## WMo3Se3S5 (Cm): biaxial strain in the (100) plane needed for a given volume per atom

Target: volume per atom of 18.47 Å³ for WMo3Se3S5 (Cm), within 0.05 Å³. Setting to vary: biaxial strain in the (100) plane. Calculations with PET-MAD-S 1.6+D3(BJ) in UPET 0.3.1. The available settings are -1.5, -0.75, 0, +0.75 and +1.5 %. Nothing in between can be run.

First calculation at 0 % gives 18.84 Å³. -0.75 % is next, because stretching a crystal usually gives it more volume and the value so far is too high. It gives 18.60 Å³.

By a straight line through the last two points, the target lies at about -1.16 %. The run at -1.5 %, the closest setting available, gives 18.36 Å³. -1.5 % and -0.75 % are neighbours, and the target of 18.47 Å³ falls between their results. Neither is close enough. The search ends without a match. Best is -1.5 %, at 18.36 Å³. Linear interpolation gives about -1.16 % for the target.